Finding one of the bromine-doped crystals that contain tellurium with the wanted maximum gap near the Fermi level

Using PBE in VASP 6.6.1, we searched among 8 bromine-doped crystals that contain tellurium for one whose maximum gap near the Fermi level is 0.60 eV, allowing a deviation of 0.03 eV, and calculated the candidates one by one. Earlier calculations have already given the change in volume per atom for every candidate, and these values are collected in the following table.

```
candidate   crystal structure                                                                defect  change in volume (%)
Cd6Te2SeS3               P31m                                            Br-doped, cell of 36 atoms                   2.7
Zn4TeS3                 P-43m                                            Br-doped, cell of 32 atoms                   0.2
Ge2SnTe2Se               P3m1                                            Br-doped, cell of 24 atoms                   1.8
Zn3TeSeS                 P3m1                                            Br-doped, cell of 36 atoms                   2.4
MgTe                 wurtzite  Br-doped, −0.5% biaxial strain in the (0001) plane, cell of 36 atoms                   0.2
Mg4TeSe3                  R3m    Br-doped, −3% biaxial strain in the (0001) plane, cell of 32 atoms                   1.2
CdPbTeSe                  R3m                                            Br-doped, cell of 28 atoms                   0.3
GeTe                      R3m  Br-doped, +1.6% biaxial strain in the (0001) plane, cell of 32 atoms                  -0.4
```

The selection was guided by the trend seen earlier for bromine-doped crystals that contain tellurium, in which a larger change in volume per atom mostly comes with a smaller maximum gap near the Fermi level. For Br-doped Zn4TeS3, the first candidate, the maximum gap near the Fermi level turned out to be 1.13 eV. That was higher than wanted, so the search continued with Br-doped Ge2SnTe2Se, which has a larger change in volume per atom at 1.8 %. Its result was 0.53 eV. As that fell short of the target, Br-doped Mg4TeSe3 followed, a crystal with a smaller change in volume per atom (1.2 %), and it gave 1.08 eV. No crystal matching the target of 0.60 eV was found. According to the rule that steered the search and the values computed so far, the wanted crystal would have a change in volume per atom somewhere between 1.2 % and 1.8 %, and the untried candidates all lie outside this window. The result closest to it was Br-doped Ge2SnTe2Se's, at 0.53 eV, after three runs in all.